We look for a crystal among 11 crystals of space group P3m1 that contain phosphorus with a density of 5.70 g/cm³. A result within 0.10 g/cm³ counts. Each candidate is calculated on its own with r2SCAN in VASP 6.6.1.

The mean atomic mass of each candidate is already known. It is listed below.

| candidate | mean atomic mass (u) |
|---|---|
| Al4SbAs2P | 51 |
| Ta2ReMoP4 | 96 |
| Ga6As3P2N | 60 |
| AlGa3P4 | 45 |
| In4SbAs2P | 95 |
| Al2GaAs2P | 51 |
| AlIn3As3P | 78 |
| Ga3InP4 | 56 |
| Ga5InP6 | 54 |
| Al4Tl4SbAs3P4 | 87 |
| Nb5MoP3C3 | 57 |

For crystals of space group P3m1 that contain phosphorus, earlier results show that the mean atomic mass and the density mostly rise together. So a higher mean atomic mass points to a higher density. I chose candidates with this in mind.

1. The search begins with Ga3InP4. Its density is 4.31 g/cm³.
2. Since the result is too low, we look for a higher mean atomic mass. Ga6As3P2N has 60 u. Its result is 4.98 g/cm³.
3. That value is too low. We move to a higher mean atomic mass and take AlIn3As3P, whose mean atomic mass is 78 u. The result is 4.94 g/cm³.
4. The result for AlIn3As3P moved away from the target. This goes against the rule of thumb. So mean atomic mass is not all that counts. We continue the search. Since the result is too low, we look for a higher mean atomic mass. Al4Tl4SbAs3P4 has 87 u. Its result is 5.64 g/cm³.

That matches the target of 5.70 g/cm³ within the tolerance. The search ends with this crystal.